**Search for a target density among crystals that contain sulfur**

Among 12 crystals that contain sulfur, we seek one with a density of 2.592 g/cm³ within 0.100 g/cm³. The density is calculated for one candidate at a time with MACE-MPA-0 in MACE 0.3.16. The following table gives the known mean atomic mass for all candidates.

```
candidate          mean atomic mass (u)
In2SeS (P4/nmm)                      85
Sc3CuTeSeS3 (P-6)                    56
CdCu2GeS4 (Ama2)                     55
Mn5CdS (P4/mmm)                      60
Mg2InCuS4 (I-42m)                    44
CaS (rock salt)                      36
LiBS2 (I-42d)                        20
MgSn3S4 (R-3m)                       64
VCrS4 (P222_1)                       39
Al2TeS (P4/mmm)                      53
Sr2CuS3 (Immm)                       56
BaNbS3 (P6_3/mmc)                    65
```

Earlier results for crystals that contain sulfur show that those with a higher mean atomic mass mostly also have a higher density. This tendency guides the choice of candidates.

The search starts with BaNbS3, which gives 4.592 g/cm³.

With the result too high, VCrS4 is selected for its lower mean atomic mass (39 u). Its calculated value is 2.660 g/cm³.

This identifies the crystal sought, and no further candidates need to be examined.